**Finding the biaxial strain in the (100) plane that gives NbAlB4 (Pmmm) a chosen density**

My aim was to find the biaxial strain in the (100) plane for which the density of NbAlB4 (Pmmm) comes to 5.18 g/cm³ with an accuracy of 0.02 g/cm³. I did this with PET-MAD-S 1.6 in UPET 0.3.1. My calculations are limited to the settings -1.2, 0, +1.2 and +2.4 %.

I started at 0 % and got 5.07 g/cm³. Because stretching a crystal usually lowers its density, and my value was too low, I tried -1.2 % next and obtained 5.18 g/cm³. The run at -1.2 % gave 5.18 g/cm³, which is close enough to 5.18 g/cm³. In total I needed two runs.